### Choice of pressure for a required Poisson's ratio in BeO (wurtzite)

For BeO (wurtzite), which pressure gives a Poisson's ratio of 0.260 within 0.002? Calculations with PBEsol in Quantum ESPRESSO 7.5 answer this. The calculations cover 0, 5, 10 and 20 GPa. No other settings are available.

We begin at 0 GPa and get 0.215. Run one was made at an extreme setting and came out too low. That leaves settings on one side only. 10 GPa is next, with a result of 0.239. A linear estimate puts the target near 18.8 GPa. The run at 20 GPa, the nearest available, gives 0.259. This is within the tolerance. The search ends after three runs.